Our goal is a density of 5.0 g/cm³, within 0.2 g/cm³, among 12 crystals that contain oxygen. We compute the density of one candidate after another with MACE-MPA-0 in MACE. We already know the mean atomic mass of every candidate, as the table shows.

```
candidate   structure  mean atomic mass (u)
Ca2TaO4          Cmce                 46.44
Ca3GeO          Pm-3m                 41.77
HfSiGeSnO8        I-4                 43.83
GaCuSi2O6          R3                 28.54
Mg3CuO4            Cm                 25.06
La5ScO9            Cm                 58.90
SrHfNbPbO6      F-43m                 66.22
KTi2BiO6         Amm2                 43.98
ZnCd3Hg2O6         Cm                 74.98
Sr2CrO4        I4/mmm                 41.60
Si3CO8           C2/m                 18.69
ScNbO4           P2/c                 33.64
```

For crystals that contain oxygen, earlier results link a higher mean atomic mass to a higher density in most cases. We let this steer the search. We begin the search with Mg3CuO4 and obtain 3.7 g/cm³. That is too low, so we turn to a crystal with a higher mean atomic mass: Sr2CrO4, with 41.60 u. It gives 5.1 g/cm³. This crystal meets the requirement, and we end the search.